The target is a product of resistivity and mean free path of 20.32 ×10⁻¹⁶ Ω m² ± 0.03 ×10⁻¹⁶ Ω m² for ZrH2 (I4/mmm). The strain along [001] under uniaxial stress is varied, and each setting is evaluated with r2SCAN in the unnamed code. No settings other than -3.6, -2.4, -1.2 and 0 % are accessible in the calculations.

The first run, at 0 %, gave 19.77 ×10⁻¹⁶ Ω m². A value that was too low was obtained with the first run, which used an extreme setting. Settings on one side only are left to be tried. -2.4 % was run next and yielded 20.24 ×10⁻¹⁶ Ω m². The step was too small. A run further along, at -3.6 %, resulted in 20.37 ×10⁻¹⁶ Ω m². Neither -3.6 % nor -2.4 % gives a result within the tolerance of the target, although 20.32 ×10⁻¹⁶ Ω m² lies between the two. No further settings are available between them. The best result is 20.37 ×10⁻¹⁶ Ω m², obtained with -3.6 %, and the target corresponds to about -3.1 % on a straight line between the two results.